The question was which of 10 crystals of space group Amm2 had a longitudinal speed of sound of 7.1 km/s, within 0.1 km/s. The longitudinal speed of sound was calculated for one candidate at a time with PBE in the unnamed code. The following table lists the mean nearest-neighbour distance of every candidate, as obtained in earlier calculations.

| candidate | mean nearest-neighbour distance (Å) |
|---|---|
| Sr2ZrTiO6 | 2.07 |
| RbK3Ni2O4 | 2.13 |
| VW2N3 | 2.14 |
| MgZnSi4O10 | 1.75 |
| ZnCd3SeS3 | 2.48 |
| Pd4Pt2Si2Ge | 2.47 |
| MgZnGe4O10 | 1.89 |
| In4SbAsP2 | 2.64 |
| Sr4In2PN | 2.86 |
| GaInAs2 | 2.54 |

The search was guided by a trend seen earlier for crystals of space group Amm2: where the mean nearest-neighbour distance was larger, the longitudinal speed of sound was mostly lower. The first candidate was VW2N3, whose longitudinal speed of sound came out as 6.9 km/s. To raise the value, Sr2ZrTiO6 was calculated next, its mean nearest-neighbour distance being 2.07 Å and thus smaller. The result was 6.2 km/s. The value for Sr2ZrTiO6 ran against the rule of thumb. The mean nearest-neighbour distance was therefore not the only factor. Since the value fell short of the target, the next candidate was MgZnGe4O10, with a smaller mean nearest-neighbour distance of 1.89 Å. Its result was 7.1 km/s. With this result the crystal sought was found, and no further candidates were calculated.